Target: formation energy of YSc4In3N8 (Pm) at -1.639 eV/atom ± 0.020 eV/atom. Variable: share of In replaced by Al. Method PBEsol, program VASP. Runs are available only at 0, 33.3, 66.7 and 100 %.

Start at 33.3 %. Result: -1.324 eV/atom. Value too high. Probe at 100 % to find the direction: -1.649 eV/atom. This is within the tolerance around the target of -1.639 eV/atom, so the search ends here after two runs.